## Searching crystals of space group R3 for a target density

Among 11 crystals of space group R3, we want one whose density is 5.111 g/cm³, within 0.100 g/cm³. The density is calculated for each candidate in turn, with PBEsol in VASP. We already have the mean atomic mass for all candidates, as shown in the table.

```
candidate	mean atomic mass (u)
Mg2HfSiO6	35
Ru4SiPb3	132
Sc2AlN3	26
Nb2VMoO6	43
Sr3Ga3SiGe2H3	54
AlGa3O6	33
NaLiHfMoO6	40
LaAl2BiO6	50
ScFe2RuO6	35
Sc2RuBiO6	50
TiMnCo2O6	32
```

Earlier work on crystals of space group R3 gives a useful rule of thumb: higher mean atomic mass, mostly higher density. That is what steers the next pick.

The first candidate is Sc2AlN3, and its density comes out at 3.605 g/cm³. The result is below target, so a higher mean atomic mass is called for. Nb2VMoO6 has 43 u and comes out at 6.665 g/cm³. Above target, so on to TiMnCo2O6, where the mean atomic mass is lower (32 u). It gives 5.544 g/cm³. That wraps up the search. Going by the results so far and the rule we used to guide it, the crystal we want should have a mean atomic mass between 26 u and 32 u, but none of the untried candidates falls in that range. The closest result was TiMnCo2O6's, at 5.544 g/cm³.